At what pressure does Nb (bcc) get a density of 8.963 g/cm³, within 0.030 g/cm³? Calculations with PBE in CP2K 2026.2 answer that. Keep in mind that calculations could only be done for 0, 5, 10 and 15 GPa.

A first run at 15 GPa yields 9.183 g/cm³. The value so far is too high. Since pressure raises the density, the next setting to try is 10 GPa, which gave 8.975 g/cm³. Close enough: the result is within tolerance, and two runs were needed in total.